The share of Ba replaced by Sr at which BaO (rock salt) reaches a chosen refractive index

Using AM05 in VASP, I searched for the share of Ba replaced by Sr at which the refractive index of BaO (rock salt) equals 2.009, within a tolerance of 0.005. For the structures themselves, I relied on an earlier relaxation with r2SCAN. As it stands, we can compute results at 0, 25, 50, 75 and 100 % and at no other settings.

The starting point was 100 %, where the result was 1.959. 75 % was tried next, because the first run, made at the end of the range of settings, gave a value that was too low and left candidates on one side only. It gave 1.986. On a straight line through the two latest runs, the target falls at about 54 %. The run at 50 %, the closest available, gave 2.009. As this is within the tolerance, no further runs were needed. The search took three runs in total.

I have collected all of these runs in the following table, in chronological order.

| share replaced (%) | long-wavelength refractive index |
|---|---|
| 100 | 1.959 |
| 75 | 1.986 |
| 50 | 2.009 |